Calculations with r2SCAN+D3(BJ) in GPAW were used to find the pressure at which Al2SeS (P-6m2) has a lattice parameter c of 15.77 Å, within 0.04 Å. The accessible settings are restricted to 0, 1, 2 and 4 GPa.

The starting point was 4 GPa, which gave 15.25 Å.
So far the result is too low. It is known that pressure usually shortens the lattice parameters. The search therefore moves to 2 GPa. There the value is 15.56 Å.
A straight line through the last two runs reaches the target at about 0.6 GPa. The nearest available setting is 1 GPa, which gave 15.78 Å.
This meets the tolerance. In total, the search required three runs.